Aim of this series: the pressure giving SiC (P6_3mc) a change in volume per atom of −1.153 % within 0.100 %, found from runs with Tersoff in LAMMPS 22 Jul 2025. The runs were limited to 2.5, 5, 7.5 and 10 GPa. No other settings were possible.

A first calculation at 5 GPa gave −2.111 %. Too low. With only one point the direction was not known, so a second run followed at 2.5 GPa, giving −1.085 %. The search ended here, since the result was inside the tolerance. Total: two runs. An interpolation between the runs put the exact value of −1.153 % at about 2.67 GPa.